## Search among films with (100) faces for a wanted electron affinity

The question was which of 8 films with (100) faces would give an electron affinity of 3.039 eV, with a tolerance of 0.100 eV. Candidates were calculated one after the other with MS2 in VASP. The calculations started from crystal structures that had been relaxed with PBE. We started from the band gap of the candidates, which earlier calculations had already provided, as given below.

```
candidate,crystal structure,film,band gap (eV)
GeSnO4(100),P-42_1m,9.3 Å,1.800
NaTaO3(100),Cmcm,7.2 Å,4.194
ZrTiO4(100),I-4m2,5.9 Å,2.891
ZnSnO3(100),C2/m,10.4 Å,1.745
Al2O3(100),C2/m,17.4 Å,4.628
SiO2(100),rutile,6.4 Å,4.975
LiAg3Cl4(100),C2/m,19.1 Å,1.860
SnO2(100),rutile,12.1 Å,1.637
```

Earlier results for films with (100) faces showed that those with a larger band gap mostly had a smaller electron affinity, and this guided the choice of candidates.

ZrTiO4(100) was taken first, and its electron affinity came out at 3.876 eV. With the result too high, we chose NaTaO3(100), whose band gap of 4.194 eV was larger. Its calculation gave 3.391 eV. The result was above the target, and we moved to a larger band gap with Al2O3(100) (4.628 eV), which gave 2.374 eV. At this point the search was ended. The results gathered over three runs and the rule behind the search indicated a band gap between 4.194 eV and 4.628 eV for the wanted crystal, but no candidate that had not yet been tried lay there. The closest value recorded was 3.391 eV, found for NaTaO3(100).